**Setting the strain normal to the plane of PtRhO4 (Pmmm) through the biaxial strain in the (001) plane**

The question here is at which biaxial strain in the (001) plane the strain normal to the plane of PtRhO4 (Pmmm) reaches -0.7 %, within 0.2 %. I answered it with SevenNet-0 calculations in SevenNet 0.13.0. I should say that runs are possible at -2.4, -1.2, +1.2 and +2.4 % and at nothing in between.

Starting at -2.4 %, the result was 1.6 %. Up to now the value is too high. It is known that a crystal that is stretched in a plane usually gets thinner across it. Following that, the search moves on to +1.2 %, where the result is -0.7 %. This result is close enough to -0.7 %, so no further runs are needed. The search took two runs in total.